The question was at which share of Sn replaced by Ge ZnCdSn2O6 (R3) would have a density of 6.59 g/cm³, to within 0.02 g/cm³. Calculations with MACE-MPA-0 in MACE 0.3.16 were used to answer it. Because runs were possible at 0, 25, 50, 75 and 100 % only, the search was restricted to this set of settings.

The first run, at 75 %, gave 6.35 g/cm³. The value was below the target. Since one run could not show the direction, a second run was made at 100 %, which gave 6.25 g/cm³.

A straight line through the last two runs reached the target at about 15 %. The nearest available setting was 25 %, which gave 6.60 g/cm³. This result was close enough to the target of 6.59 g/cm³, and the search was stopped after three runs.